Selecting from films with (110) faces for a required electron affinity

The question here is which of 16 films with (110) faces has an electron affinity of 1.38 eV, within 0.10 eV. We calculate the electron affinity for one candidate at a time, using PBEsol in VASP 6.6.1.

From earlier calculations, the band gap of each candidate is already known. The values are listed below.

```
candidate,crystal structure,film,band gap (eV)
BaO2(110),I4/mmm,10.7 Å,2.303
SnSe(110),–,"8 Å, Se at the surface",0.609
KCl(110),–,"9 Å, K at the surface",4.450
SnSeS(110),I4_1md,5.3 Å,0.777
AlN(110),zinc blende,7.7 Å,2.321
InAgSe2(110),I-42d,12.9 Å,0.763
GaAlN2(110),P4/mmm,6.2 Å,0.427
InAs(110),zinc blende,4.4 Å,1.505
K2SiF6(110),Fm-3m,5.7 Å,6.930
Cd3TeSe2(110),Cmc2_1,13.0 Å,1.214
NbGaO4(110),C2/m,7.2 Å,3.542
InP(110),zinc blende,8.4 Å,1.272
Sb2AsS2(110),C2/m,7.3 Å,1.001
AlGaInSb2P(110),C222_1,5.7 Å,0.663
Mg3ZnO4(110),P4/mmm,10.6 Å,2.431
BP(110),zinc blende,14.4 Å,0.263
```

In films with (110) faces, as earlier results show, the electron affinity mostly decreases as the band gap becomes larger. This served as our guide in the search. First we calculate Mg3ZnO4(110) and obtain 2.37 eV. Too high, so we move to a larger band gap. The candidate NbGaO4(110) has 3.542 eV and gives 3.81 eV. The result for NbGaO4(110) moved away from the target, against the rule of thumb, so the band gap is not all that counts. We continue the search. To bring the value down, we take K2SiF6(110), which has a larger band gap (6.930 eV). This gives 1.35 eV. Since this crystal meets the target, we stop here.